Searching crystals that contain copper for a chosen elastic constant C12

Among 9 crystals that contain copper, we calculate the elastic constant C12 of one candidate at a time with PBEsol in the unnamed plane-wave code, looking for one within 7 GPa of 79 GPa. The formation energy of every candidate is known from previous calculations. Here they are:

\begin{tabular}{lrr}
\hline
candidate & structure & formation energy (eV/atom) \\
\hline
TaCuRu2 & Heusler & -0.077 \\
Cu2HgSiTe4 & I-42m & -0.083 \\
CuGeAsSe & R3m & -0.133 \\
Cu2AgIr & I-4m2 & 0.329 \\
TiZnCuAgS4 & I-4 & -0.722 \\
TaAlCuAg & P4mm & -0.075 \\
Ga2CuPS2 & I-4m2 & -0.534 \\
InCuAg & half-Heusler & 0.113 \\
Cu6SiO8 & F-43m & -0.554 \\
\hline
\end{tabular}

Past results for crystals that contain copper point the way, since a higher formation energy in these crystals has mostly come with a higher elastic constant C12.

We start with TaCuRu2, which comes out at 233 GPa. That is too high, so the next pick has a lower formation energy: TiZnCuAgS4, at -0.722 eV/atom. It gives 79 GPa. This is the crystal we were looking for.